Using PBEsol in ABINIT, we calculate the band gap of 11 crystals of space group Pmn2_1 one by one until a value of 1.00 eV, within 0.10 eV, turns up.

The candidates and their volume per atom, as found in earlier calculations, are these:

```
candidate  volume per atom (Å³)
GaAlN2                   10.920
GaBPN                    11.618
Li3PO4                    9.605
GaHO2                     7.822
GaAlP2                   20.349
ScAlN2                   11.545
Li3SbO4                  11.365
InBN2                     9.810
CdSO4                    12.227
AlGaPN                   15.150
InAlN2                   12.749
```

The choice is guided by earlier results for crystals of space group Pmn2_1, where a larger volume per atom mostly went along with a smaller band gap.

The first candidate is InBN2, with a band gap of 1.11 eV. The last value is too high. A larger volume per atom points to Li3SbO4, at 11.365 Å³, which gives 2.80 eV. With Li3SbO4, the value moved the wrong way despite the guide, which shows that the volume per atom does not decide everything. We carry on. Since the value is too high, InAlN2 is chosen next for its larger volume per atom of 12.749 Å³. It yields 1.06 eV. This crystal meets the target, and the search ends after three runs.